Suppose we need the density of BiSe (P-3m1) to be 7.991 g/cm³, to within 0.007 g/cm³. At which biaxial strain in the (0001) plane does that happen? Calculations with PET-MAD-S 1.6+D3(BJ) in UPET 0.3.1 can tell us. For this question, the allowed settings are -1.6, -0.8, 0, +0.8 and +1.6 %. A run at any other setting is not possible.

To begin, a run at 0 % yields 7.954 g/cm³.

So far the value is too low. Since stretching a crystal usually lowers its density, the next setting should lie on the side this points to, so we try -1.6 %. It gives 8.038 g/cm³.

A straight line through the last two runs reaches the target at about -0.70 %. The nearest available setting is -0.8 %, which gives 7.990 g/cm³.

Since this lies within the tolerance, no further runs are needed.